Among crystals that contain zinc, a crystal with the wanted band gap

This section searches 10 crystals that contain zinc for one whose band gap is 1.03 eV, within 0.07 eV. Each candidate is calculated in turn with r2SCAN in GPAW 26.7.0.

For every candidate, the mean atomic mass is known in advance. The values are as follows.

```
candidate    structure  mean atomic mass (u)
ZnSn3S4           P3m1                    69
Sr2ZnWO6         Fm-3m                    52
Zn5CdO6           P3m1                    45
ZnPbSe2           R-3m                   108
MgZn3O4           P3m1                    36
Zn3CdHg2S6          Cm                    75
ZnSnSbAs    I2_12_12_1                    95
LiZnPtSn         F-43m                    97
Li2Zn2AsP        P-4m2                    42
ZnCd3Te3S          R3m                   102
```

Since earlier results for crystals that contain zinc show that those with a higher mean atomic mass mostly have a smaller band gap, the mean atomic mass of each candidate offered a guide to where its band gap would lie.

1. Starting with ZnSnSbAs, the calculation gives 0.00 eV.
2. With the value too low, a candidate with a lower mean atomic mass follows. ZnSn3S4, whose mean atomic mass is 69 u, gives 1.02 eV.

With this, the search has found the crystal it was looking for after two runs.